The biaxial strain in the (001) plane at which the maximum zone-centre phonon frequency without LO shift of SiC (zinc blende) equals 768 cm⁻¹ within 1 cm⁻¹ is sought. Calculations are carried out with PBEsol in ABINIT 10.8.3. No setting other than 0, +0.5, +1 and +1.5 % can be used in a run.

At +1 %, a value of 774 cm⁻¹ is obtained in the first run.

The result is too high, and one run does not show which way the setting should be changed. A second run is therefore made at +1.5 %, giving 768 cm⁻¹. This is within the tolerance around the target of 768 cm⁻¹, and the search is ended after two runs.